The target is a surface energy of 2.295 J/m², within 0.080 J/m². There are 9 films with (100) faces to choose from. Candidates are calculated one by one, using PET-OMat-S in UPET. Earlier calculations give the mean nearest-neighbour distance of each candidate. The table lists them.

| candidate | crystal structure | film | mean nearest-neighbour distance (Å) |
|---|---|---|---|
| CoMo2S4(100) | C2/m | 11.0 Å | 2.2692 |
| In5As2P3(100) | Imm2 | 4.3 Å | 2.5450 |
| ZrWTe8(100) | P422 | 19.8 Å | 2.8730 |
| HfTiB2(100) | Pmn2_1 | 6.2 Å | 2.0439 |
| Ti5MoN6(100) | C2/m | 8.9 Å | 2.0577 |
| SrBrF(100) | P4/nmm | 8.3 Å | 2.6742 |
| Y2Ni2Ge(100) | Immm | 8.2 Å | 2.5853 |
| CrFeBP(100) | Pmn2_1 | 3.4 Å | 2.0449 |
| SrCoAgAs2(100) | P4/nmm | 6.5 Å | 2.5857 |

Among films with (100) faces, a larger mean nearest-neighbour distance mostly goes with a lower surface energy. Earlier results show this. We use it to pick the next candidate.

The first calculation is for SrCoAgAs2(100). It gives a surface energy of 0.758 J/m². The value falls short. So the search moves to a smaller mean nearest-neighbour distance. Next is Ti5MoN6(100), with 2.0577 Å. It yields 2.398 J/m². This lies above the target. A larger mean nearest-neighbour distance should help. In5As2P3(100) is taken next, with a mean nearest-neighbour distance of 2.5450 Å. The result is 0.424 J/m². This lies below the target. A smaller mean nearest-neighbour distance should help. CoMo2S4(100) is taken next, with a mean nearest-neighbour distance of 2.2692 Å. The result is 2.307 J/m². This is the crystal we were looking for.